We are looking for a crystal with a substitution energy of 0.822 eV, give or take 0.040 eV, among 9 gallium-doped crystals. Each candidate is calculated in turn with LDA, using CP2K. From earlier work, the change in volume per atom of each candidate is as follows.

```
candidate  crystal structure                                                             defect  change in volume (%)
CdSnP2                 I-42d                                         Ga-doped, cell of 32 atoms                −0.593
Si3Ge4Sn                Amm2  Ga-doped, −2% biaxial strain in the (001) plane, cell of 32 atoms                −0.586
Si7Ge                 P2_1/m                                         Ga-doped, cell of 32 atoms                 0.427
ZnInAsSe                 R3m                                         Ga-doped, cell of 28 atoms                 1.339
Al3BiSbAs               P3m1                                         Ga-doped, cell of 24 atoms                −0.147
AlAgTe2                I-42d                                         Ga-doped, cell of 32 atoms                 0.017
Si3Ge                   Pmma                                         Ga-doped, cell of 32 atoms                 0.465
Ge4SnC                  P3m1                                         Ga-doped, cell of 24 atoms                −2.562
MgSnAsP           I2_12_12_1                                         Ga-doped, cell of 32 atoms                −1.243
```

As a guide: in earlier results for gallium-doped crystals, a larger change in volume per atom usually came with a higher substitution energy.

1. The first candidate is Ga-doped Ge4SnC, and its substitution energy comes out as −0.794 eV.
2. Too low. Moving to a larger change in volume per atom, we try Ga-doped ZnInAsSe (1.339 %), which gives 0.905 eV.
3. As the result is above the target, the next candidate should have a smaller change in volume per atom. Ga-doped Si3Ge, at 0.465 %, comes out at 0.623 eV.

No match found over three runs. The search rule, taken with the results to date, points to a change in volume per atom between 0.465 % and 1.339 % for the crystal we are after. None of the candidates not yet tried lies in that interval. The closest was Ga-doped ZnInAsSe, at 0.905 eV.